# Target minimum direct gap within a group of crystals of two elements

Search over 9 crystals of two elements for a minimum direct gap of 9.18 eV, within 0.20 eV. Method: SOGGA11-X. Program: VASP. One candidate per run. Geometries were not relaxed here. They were taken from a relaxation with r2SCAN. Candidates and their known mean atomic mass:

```
candidate    structure  mean atomic mass (u)
CdS        zinc blende                 72.23
Al2O3             C2/m                 20.39
ZnTe            P6_422                 96.49
SiO2            P3_221                 20.03
Al2O3             Cmcm                 20.39
SiGe       zinc blende                 50.36
ZnTe       zinc blende                 96.49
Al2O3           Cmc2_1                 20.39
Al2O3             R-3c                 20.39
```

For crystals of two elements, earlier results indicate that the minimum direct gap is mostly smaller where the mean atomic mass is higher. The search uses this to decide which candidate to try.

Run 1 is SiO2. Its minimum direct gap comes out as 9.96 eV.

Too high. Next is a crystal with a higher mean atomic mass, Al2O3 (C2/m) at 20.39 u. Result: 9.27 eV.

That matches 9.18 eV. Search done after two runs.